Among 12 crystals of space group P4/mmm, a crystal is sought whose net spin moment per atom equals 0.57 μB to within 0.03 μB. Candidates are calculated one after the other with LDA in SIESTA 5.4.2.

The table below gives, for each candidate, the volume per atom from earlier calculations.

```
candidate,volume per atom (Å³)
CoIr,11.9
Mn2GaNiN,10.3
Mn2AuSi,12.5
Ba2NbFeO6,12.7
Mn6GaSnC2,10.8
MgCo3O4,8.7
TiCrN2,8.7
Mn6AlSnC2,10.8
Co2NiSn,12.0
Mn2InAu,15.5
Mn6InSnC2,11.2
CaCoO2,10.7
```

Earlier results for crystals of space group P4/mmm show that those with a larger volume per atom mostly have a smaller net spin moment per atom. This guides the choice of candidates. Starting with CoIr, the calculation gives a net spin moment per atom of 0.35 μB. This is too low, so a crystal with a smaller volume per atom is taken next: Mn2GaNiN, whose volume per atom is 10.3 Å³. It gives 0.58 μB. The result matches the target of 0.57 μB, so this is the crystal that was looked for.